**Exercise: the share of Ba replaced by Sr that gives BaF2 (fluorite) a chosen lattice parameter a**

At what share of Ba replaced by Sr is the lattice parameter a of BaF2 (fluorite) equal to 5.923 Å, within 0.020 Å? We answer with PET-MAD-S 1.6+D3(BJ) runs in UPET 0.3.1. We may compute the crystal at 0, 25, 50, 75 and 100 % and at no other setting.

Run 1, at 100 %, gives 5.776 Å. Too low already at the end setting: this leaves only the settings on one side. Trying 50 % next gives 5.976 Å. The results at 50 % and 100 % bracket the target. The next run is at 75 %, in between, and gives 5.877 Å. Result: no setting found. The neighbours 50 % and 75 % bracket 5.923 Å, both outside the tolerance, and 75 % comes closer, at 5.877 Å. Interpolating linearly, 5.923 Å would be reached at about 63 %.